Identifying a crystal with a specified effective hole mass among crystals that contain tantalum

The aim of this search is to find which of 14 crystals that contain tantalum has an effective hole mass of 0.8 mₑ, within 0.1 mₑ. The effective hole mass is calculated for one candidate at a time with r2SCAN in VASP. The table below records the minimum direct gap of the candidates, taken from earlier calculations.

| candidate | structure | minimum direct gap (eV) |
|---|---|---|
| LuYTaNbO8 | P2 | 4.218 |
| TaAu3Te2S2 | Cmm2 | 1.480 |
| KTaO3 | Fd-3m | 4.158 |
| YTaNbInO8 | P2 | 4.027 |
| Ta2Pb3O8 | C2 | 3.620 |
| TaVBi2O8 | P2/c | 2.933 |
| TaAlO4 | C2/m | 4.915 |
| Li7TaO6 | R3 | 5.204 |
| TaBiO4 | Cmmm | 2.110 |
| Sr2TaBiO6 | R-3 | 2.786 |
| Ta2O5 | Cmmm | 3.277 |
| Ta2PbBi2O9 | I4/mmm | 3.181 |
| YTaNbAlO8 | P2 | 4.008 |
| Ta4Ag2O11 | R-3c | 2.895 |

Earlier results for crystals that contain tantalum show that those with a larger minimum direct gap mostly have a larger effective hole mass, and this guides the choice of candidates.

1. The search started from Ta2Pb3O8, for which the calculated effective hole mass is 1.3 mₑ.
2. As the value is too high, the search moved to a smaller minimum direct gap, taking TaVBi2O8 (2.933 eV). The outcome was 0.8 mₑ.

This crystal is therefore the one sought, and the search is concluded after two runs.